This section determines the pressure that gives ZnTe (wurtzite) a band gap of 1.646 eV, within 0.020 eV, from PBEsol calculations in PySCF. The available settings are limited to 0, 1.5, 3 and 6 GPa.

Our starting point is 0 GPa, with a result of 1.303 eV. Because the first run already sits at the end of the available range and its result is too low, the search continues on the one remaining side with 3 GPa, which yields 1.574 eV. A further step in the same direction, to 6 GPa, gives 1.634 eV. This value is within the tolerance, which ends the search.